# Looking through crystals of two elements for a set longitudinal speed of sound

Among 8 crystals of two elements, we look for a longitudinal speed of sound of 3.650 km/s, within 0.040 km/s. Calculations with CHGNet 0.3.0+D3(BJ) in the chgnet package handle one candidate at a time. Previous work has computed the volume per atom for each candidate. The table collects these values.

```
candidate	structure	volume per atom (Å³)
GaAs	zinc blende	22.383
MgTe	rock salt	25.312
ZnTe	P6_222	25.487
CdS	zinc blende	25.308
CdTe	zinc blende	34.664
HfSe2	Pa-3	23.295
AlSb	zinc blende	28.787
AlAs	zinc blende	22.524
```

Among crystals of two elements, a larger volume per atom usually goes with a lower longitudinal speed of sound. The search uses this as a guide. The search opens with CdS. Its longitudinal speed of sound is 4.269 km/s. This is above the target. A candidate with a larger volume per atom should help, and AlSb has one, at 28.787 Å³. Its result is 3.629 km/s. That makes this crystal the answer. It took two runs to find it.